To identify which of 15 crystals that contain barium has a formation energy of -0.48 eV/atom within 0.09 eV/atom, we calculate the candidates one at a time with PBE in VASP 6.6.1. The table collects the mean atomic mass of the candidates, which we know before starting.

| candidate | mean atomic mass (u) |
|---|---|
| Ba2TiCrO6 (P4/mmm) | 47.05 |
| BaCaMn2O6 (Fm-3m) | 38.33 |
| Cs2BaPbCl6 (P4/mmm) | 82.30 |
| Ba3CdSb2O9 (P-3m1) | 60.79 |
| Ba3Zr2HfO9 (P-3m1) | 61.13 |
| Ba2ScVN4 (P4mm) | 53.32 |
| Ba3Mg2ZnB3O9F3 (R3) | 36.16 |
| Ba2BiSbO6 (R-3) | 70.14 |
| BaMnBiAs (I4/mmm) | 119.04 |
| BaNiGe (Pnma) | 89.55 |
| Ba3Cd2Bi3 (P-4m2) | 157.97 |
| BaGe2Pb (C2/m) | 122.45 |
| BaHo2FeS5 (I4/mcm) | 75.93 |
| BaSrCuO3 (Pmmn) | 56.08 |
| Ba3MnP3 (Cmce) | 79.98 |

In earlier results for crystals that contain barium, the formation energy is mostly higher where the mean atomic mass is higher. This guides which candidate we examine next.

1. The first candidate, Ba3MnP3, gives -0.90 eV/atom.
2. Since the result is too low, the next candidate has a higher mean atomic mass. For BaNiGe (89.55 u), we obtain -0.50 eV/atom.

This crystal is the one sought, and the search ends.